Among 10 crystals that contain hafnium, one with an effective electron mass of 0.284 mₑ to within 0.030 mₑ is sought. Candidates are calculated one after another, using SCAN in VASP 6.6.1. Geometries were taken from a prior relaxation with r2SCAN.

The candidates and their minimum direct gap, known from earlier calculations, are as follows.

| candidate | minimum direct gap (eV) |
|---|---|
| HfO2 (C2/m) | 5.7 |
| Ba3HfTi2O9 (Amm2) | 3.3 |
| KHf2BiO6 (Amm2) | 4.3 |
| HfGeO4 (P-4m2) | 1.7 |
| Ca3HfGeO7 (I4mm) | 3.9 |
| Mg2ZrHfO6 (Fm-3m) | 1.4 |
| Mg4HfSnO8 (P2/m) | 4.2 |
| HfSn3O8 (Cmmm) | 1.6 |
| Hf3SnO8 (Amm2) | 3.6 |
| ZrHfGe2O6 (Amm2) | 3.3 |

Within crystals that contain hafnium, earlier results associate a larger minimum direct gap mostly with a larger effective electron mass, which guides the choice.

HfSn3O8 is calculated first. Its effective electron mass is 0.221 mₑ. With the value too low, the next choice is Ba3HfTi2O9, whose minimum direct gap of 3.3 eV is larger. The calculation gives 0.938 mₑ. A straight line through the last two results places the target at a minimum direct gap of about 1.7 eV. Of the remaining candidates, HfGeO4 comes closest, at 1.7 eV, and gives 0.284 mₑ. The value is within the tolerance of the target, so this is the crystal that was looked for, and three runs were needed.